This experiment searches 9 crystals that contain antimony for a band gap of 0.29 eV, allowing 0.03 eV either way. Each candidate is calculated separately with SCAN, using VASP. Before these calculations, the crystal structures had been relaxed with HSE06.

As a guide, the mean atomic mass of each candidate, already known, is listed in the following table.

| candidate | mean atomic mass (u) |
|---|---|
| ZnAgSbO4 (I-4) | 51.3 |
| Ga4SbAs3 (Cmc2_1) | 78.2 |
| Al3Ga3Sb2As3P (Cm) | 65.8 |
| Ga4SbAs3 (P6_3mc) | 78.2 |
| Al5Ga2InSb4As4 (P1) | 73.5 |
| Ga4SbAs3 (Pm) | 78.2 |
| Al5In3Sb4As4 (Cm) | 79.1 |
| K3SbO4 (P-43n) | 37.9 |
| Al5Ga3Sb4As4 (Cm) | 70.7 |

In earlier results for crystals that contain antimony, those with a higher mean atomic mass mostly had a smaller band gap. This trend is used to decide which candidate to try next.

The first candidate is ZnAgSbO4, with a band gap of 0.71 eV. The result lies above the target, which points to a higher mean atomic mass. The next candidate is Al3Ga3Sb2As3P, with 65.8 u, and it gives 1.04 eV. With Al3Ga3Sb2As3P the value moved away from the target, contrary to the rule of thumb. The mean atomic mass evidently does not decide everything, and the search goes on. Because the last result exceeds the target, Ga4SbAs3 (Cmc2_1) is taken next for its higher mean atomic mass of 78.2 u. Its result is 0.18 eV. The value is too low. We move to a lower mean atomic mass and take Al5Ga2InSb4As4 (73.5 u), which gives 0.29 eV. This crystal is the one that was looked for, so the search ends here.